Locating the strain along [001] under uniaxial stress at which ZrHfTiGeO8 (I-4) attains a given density

To establish the strain along [001] under uniaxial stress that gives ZrHfTiGeO8 (I-4) a density of 6.88 g/cm³ (tolerance 0.01 g/cm³), a series of PBEsol calculations was performed with GPAW. Runs are available at -1.5, -0.75, 0, +0.75 and +1.5 % and at no other settings.

At +1.5 %, the initial run gave a value of 6.80 g/cm³. The value obtained so far was too low. Since stretching a crystal usually lowers its density, the next run used 0 %, which gave 6.85 g/cm³.

From a linear estimate through the last two runs, the target should be reached at roughly -0.90 %. At -0.75 %, the closest accessible setting, the value was 6.88 g/cm³. With this value inside the tolerance, the search was concluded.